Which biaxial strain in the (001) plane gives Al2CuAgSe4 (I-4) a mean nearest-neighbour distance of 2.440 Å? We accept results within 0.001 Å. The calculations use GPAW 26.7.0 with PBEsol. The choice is limited to -2, -1, 0, +1 and +2 %. A run at a setting in between is not possible.

The first setting is 0 %. It gives 2.431 Å.

With the value too low, and knowing that stretching a crystal usually moves its atoms apart, we choose +2 %. This run gives 2.440 Å. That is within the tolerance, so the search stops here.